Among 9 crystals of space group P3m1 that contain nitrogen, we looked for a minimum direct gap of 1.76 eV to within 0.07 eV, calculating one candidate at a time with revPBE in GPAW. We did not relax the structures again. They had been relaxed earlier with PBE. The table below gives the known mean atomic mass of each candidate.

\begin{tabular}{lr}
\hline
candidate & mean atomic mass (u) \\
\hline
Al2GaInN4 & 36.8 \\
GaInBN3 & 39.6 \\
YAlInN3 & 45.5 \\
AlGaInN3 & 42.3 \\
ScAlInN3 & 38.1 \\
ScAl2GaN4 & 28.1 \\
ScGaBN3 & 27.9 \\
YAl2GaN4 & 33.6 \\
AlGaBN3 & 24.9 \\
\hline
\end{tabular}

The choice followed earlier results for crystals of space group P3m1 that contain nitrogen, in which a higher mean atomic mass was mostly accompanied by a smaller minimum direct gap.

The search began with ScAl2GaN4. Its minimum direct gap was 2.86 eV. Since the result was too high, we chose ScAlInN3, with a higher mean atomic mass (38.1 u). Its result was 2.26 eV. This was too high, so a crystal with a higher mean atomic mass came next: AlGaInN3, whose mean atomic mass is 42.3 u. It gave 1.73 eV. This crystal met 1.76 eV, which ended the search after three runs.